Which of 13 crystals that contain tin has a volume per atom of 12.72 Å³, within 0.60 Å³? The volume per atom is calculated for one candidate at a time with PBEsol in VASP.

As a guide, the known values of the mean atomic mass are listed below for each candidate.

| candidate | mean atomic mass (u) |
|---|---|
| MgIn2SnN4 (Pm) | 53.6 |
| Sn5Te2Se3 (R-3m) | 108.6 |
| SiGe2Sn (Pmm2) | 73.0 |
| Ge5Sn2Te7 (C2/m) | 106.7 |
| ZnAl2SnN4 (Pm) | 36.8 |
| Mg2SiSnN4 (Pc) | 31.4 |
| Ni2Au7Sn2Sb (P-3m1) | 154.6 |
| NaSnP (P6_3mc) | 57.6 |
| NiSn4 (Ccce) | 106.7 |
| Sn6Te3SeS4 (P1) | 93.0 |
| Hf3Sn3N8 (R-3m) | 71.7 |
| Al2Ga2SnO8 (C2/m) | 33.9 |
| Zr2CoCuSn2 (P3m1) | 90.4 |

Earlier results for crystals that contain tin show that those with a higher mean atomic mass mostly have a larger volume per atom. This tendency guides the choice among the candidates. The first candidate is Ge5Sn2Te7, with a volume per atom of 27.26 Å³. With the result above the target, we continue with Mg2SiSnN4, whose mean atomic mass is lower at 31.4 u. It gives 12.23 Å³. The search thus ends with this crystal, which meets the target within the tolerance.